## Finding the biaxial strain in the (001) plane that gives MgZn2CdTe4 (Cm) the wanted minimum direct gap

Using HSE06@PBE in GPAW, we look for the biaxial strain in the (001) plane at which the minimum direct gap of MgZn2CdTe4 (Cm) equals 1.979 eV to within 0.005 eV. We did not relax the structures again, since they had already been relaxed with r2SCAN. Keep in mind that calculations are available only at -1.5, -0.75, 0, +0.75 and +1.5 %, so the answer has to be one of these settings.

The first run, at 0 %, gives 1.998 eV. This is too high, and one run does not tell us which way to go. A second run at -0.75 % gives 2.004 eV. A linear estimate from the last two points puts the target near +2.37 %. We take the closest setting, +1.5 %, and obtain 1.903 eV. The target lies between the results at 0 % and +1.5 %, so we try +0.75 %, which lies between them. It gives 1.977 eV. That is within the tolerance, which ends the search after four runs. If we interpolate between the runs, we expect precisely 1.979 eV at about +0.679 %.